Finding the pressure at which the change in volume per atom of BeTe (zinc blende) is -2.8 %, within 0.1 %, took several LDA calculations in Quantum ESPRESSO, which I describe below. The settings open to us are 0.5, 1, 1.5 and 2 GPa, and no other values can be run.

The first run, at 1 GPa, gave -1.5 %.

The value was too high. A single run says nothing about the direction, so the second run went to 0.5 GPa, where the result was -0.8 %.

On a straight line through the previous two points the target falls at about 1.93 GPa. Taking the nearest setting, 2 GPa, gave -2.9 %.

Since this lies within the tolerance, the search was complete after three runs.

The runs I mentioned are gathered in the following table, in the same order as I ran them.

| pressure (GPa) | change in volume (%) |
|---|---|
| 1 | -1.5 |
| 0.5 | -0.8 |
| 2 | -2.9 |